### Tuning the density of WSiGe (I4mm) by biaxial strain in the (001) plane

Using UPET 0.3.1 with PET-OMAD-S, I determine at which biaxial strain in the (001) plane the density of WSiGe (I4mm) is 11.15 g/cm³, to within 0.01 g/cm³. The set of settings I can compute is fixed to 0, +0.5, +1 and +1.5 %, and no other setting can be checked.

The first run, at +1.5 %, gives 10.88 g/cm³. The result so far is too low. Since stretching a crystal usually lowers its density, I move to +1 %, which gives 10.97 g/cm³. I estimate the target at about 0.00 % with a straight line through the previous two runs. Running at 0 %, the nearest setting, I obtain 11.14 g/cm³. This is close enough to 11.15 g/cm³, so no further run is needed.